## Share of Al replaced by Ga as a control parameter for the maximum zone-centre vibration frequency of Al2AsP (R3m)

At which share of Al replaced by Ga does the maximum zone-centre vibration frequency of Al2AsP (R3m) reach 381 cm⁻¹, within 4 cm⁻¹? This section answers the question with r2SCAN+rVV10 calculations in the unnamed code. Calculations are available only at 0, 25, 50, 75 and 100 %.

The search starts at 75 %, where the result is 444 cm⁻¹. Since the result is too high and its dependence on the setting is not yet known, a second run follows at 25 %. It yields 458 cm⁻¹. This moved away from the target. The search therefore turns to the other side, at 100 %, which gives 381 cm⁻¹. The result is close enough to 381 cm⁻¹ to lie within the tolerance, so the search stops here.